This page tracks a search: what biaxial strain in the (001) plane brings the volume per atom of Si3GeC2 (I-4m2) to 12.63 Å³, to within 0.03 Å³? The calculations use PBEsol in Quantum ESPRESSO. Only -4.5, -3, -1.5 and 0 % are available as settings for the runs.

Our first run uses 0 % and returns 13.08 Å³. The current value is too high. Physics tells us that stretching a crystal usually gives it more volume. On that basis we pick −3 % next and get 12.62 Å³.

That hits the target. The search ends at −3 % with 12.62 Å³, after two runs. Between the runs, an interpolation puts exactly 12.63 Å³ at about −2.93 %.